Finding the strain along [100] under uniaxial stress that gives ZnGa2S4 (I-4) the wanted transverse strain

Using PET-OMAD-S in UPET, we look for the strain along [100] under uniaxial stress at which the transverse strain of ZnGa2S4 (I-4) equals −0.145 % to within 0.030 %. Keep in mind that calculations are available only at -1, -0.5, +0.5 and +1 %, so the answer has to be one of these settings.

Starting at −0.5 %, we find 0.150 %. So far the result is too high. Recall that a crystal that is stretched in one direction usually shrinks across it. Following that, we try +1 % next and obtain −0.305 %. Drawing a straight line through the last two results, we expect the target at about +0.47 %. The nearest setting we can use is +0.5 %, and it gives −0.155 %. This is within the tolerance, so the search stops here.